### Locating the biaxial strain in the (001) plane at which SiTe2 (Ibam) reaches the wanted in-plane stress

At which biaxial strain in the (001) plane does the in-plane stress of SiTe2 (Ibam) come to 0.382 GPa, within 0.050 GPa? We answer this with rVV10 runs in the unnamed code. The only settings we can calculate are -1.5, -0.75, +0.75 and +1.5 %.

We begin with −0.75 %, which yields −0.249 GPa. The current value is too low. Because more stretching needs more tensile stress, the search continues with +0.75 % and gets 0.204 GPa. Drawing a straight line through the last two points puts the target near +1.34 %. At +1.5 %, the nearest option, we obtain 0.413 GPa. The value is close enough to 0.382 GPa, so the search closes after three runs.